At what thickness of a film with (11-20) faces does the electron affinity of GaAlN2 (P3m1) come to 3.896 eV, within 0.020 eV? Calculations with PBEsol in VASP answer this. The available settings are limited to 4.7, 6.3, 7.9 and 9.4 Å.

The first run, at 9.4 Å, gives 3.539 eV. The value from the first run, made at one end of the range of settings, is too low. The remaining candidates all lie on one side of it. Taking 7.9 Å next, we get 3.603 eV. The step was in the right direction, so we keep going and run at 6.3 Å. The result is 3.642 eV. The last step went the right way but not far enough, so we go on to 4.7 Å. It gives 3.900 eV. That is within the tolerance, so the search ends here.